This section seeks the biaxial strain in the (110) plane for which Sc5In2N7 (I4/mmm) attains a density of 5.535 g/cm³, allowing a deviation of 0.010 g/cm³. The density is calculated with PBE using VASP. Runs were possible at -2, -1, 0, +1 and +2 % only, and the discussion below is confined to these settings.

As a starting point, the calculation at 0 % gives 5.461 g/cm³. At -1 %, the calculation gives 5.533 g/cm³. This setting was selected because the preceding value was too low and because stretching a crystal usually lowers its density. The deviation from the target is within the tolerance. The search is accordingly complete after two runs.